The task: find the share of As replaced by Sb at which SnAs (rock salt) has a longitudinal speed of sound of 3.964 km/s, give or take 0.020 km/s. Each trial is a PET-OMAD-S calculation run in UPET. The available settings are limited to 0, 25, 75 and 100 %.

Run one is at 75 % and yields 3.645 km/s. Since the result is too low and one point says nothing about the trend, we also try 25 %. This gives 3.828 km/s. Still short of the target after a step in the right direction. We try 0 %, further on, and get 3.962 km/s. The run at 0 % gives 3.962 km/s, which meets the target of 3.964 km/s. In all, the search needed three runs.